The maximum atomic spin moment of 13 crystals of space group P4/mmm that contain palladium is calculated one by one with PBEsol (GPAW) until one reaches 2.763 μB within 0.040 μB.

Earlier calculations give the following mean nearest-neighbour distance for the candidates.

| candidate | mean nearest-neighbour distance (Å) |
|---|---|
| FePd | 2.6501 |
| FeCoNi5Pd | 2.4655 |
| Fe9Pd2Pt | 2.6006 |
| ZnFe2Pd | 2.5617 |
| Fe3Co2Pd | 2.4624 |
| MnFe6Pd | 2.4631 |
| Fe5Co3Pd2 | 2.4903 |
| FeCo2Pd | 2.5596 |
| FeNi2Pd | 2.5540 |
| Mn2ZnPd | 2.6020 |
| MnFePd6 | 2.7038 |
| Co2NiPd | 2.4844 |
| FePdPt2 | 2.7220 |

Earlier results for crystals of space group P4/mmm that contain palladium show that a larger mean nearest-neighbour distance mostly goes with a larger maximum atomic spin moment. This guides the choice of candidates here.

Began with FeCoNi5Pd, which gives 2.915 μB. Above target. The next candidate, Fe3Co2Pd, has a smaller mean nearest-neighbour distance of 2.4624 Å and returns 2.788 μB. That meets the target of 2.763 μB, so this crystal is the one looked for. Stopped after two runs.